### Search over strain along [001] under uniaxial stress for a wanted volume per atom of MnIrSb (half-Heusler)

It was to be found at which strain along [001] under uniaxial stress the volume per atom of MnIrSb (half-Heusler) comes to 18.32 Å³, within 0.01 Å³. For this, calculations were run with PBEsol in VASP. The answer has to be looked for among -2.4, -1.2, 0, +1.2 and +2.4 %, since runs are possible at these settings only.

A first run was made at 0 % and gave 18.27 Å³.
Because the result so far was too low and stretching a crystal usually gives it more volume, +2.4 % was chosen next. It gave 18.37 Å³.
The last two runs, joined by a straight line, reach the target at about +1.2 %. The run at +1.2 %, the nearest available setting, gave 18.32 Å³.
With this result the target of 18.32 Å³ is reached within the tolerance, and the search was ended after three runs.

For reference, the runs are collected in the table below, in order of execution.

```
strain (%)	volume per atom (Å³)
0	18.27
2.4	18.37
1.2	18.32
```